To find a shear modulus of 102.4 GPa within 3.0 GPa among 8 crystals of space group Cmmm that contain oxygen, we calculated the candidates one at a time with LDA in the unnamed code.

The table below lists the volume per atom of each candidate, as found in earlier calculations.

```
candidate  volume per atom (Å³)
TiWO4                    10.470
ZrHf3O8                  12.243
ZrGe3O8                  10.000
TiIrO4                   10.261
WMoO4                    10.651
ZrNb3O8                  11.722
HfWO4                    11.585
ZrSi3O8                   8.822
```

The choice is guided by earlier results for crystals of space group Cmmm that contain oxygen, where the shear modulus is mostly lower when the volume per atom is larger.

We start with ZrGe3O8, which gives 120.7 GPa. Too high. We move to a larger volume per atom and try WMoO4 (10.651 Å³), which gives 154.7 GPa. The rule of thumb fails for WMoO4, whose result is further from the target. So the volume per atom alone isn't enough, and the search continues. Since that is too high, we pick ZrHf3O8, whose volume per atom is larger at 12.243 Å³. Its result is 104.1 GPa. This crystal is the one we were after, and the search ends.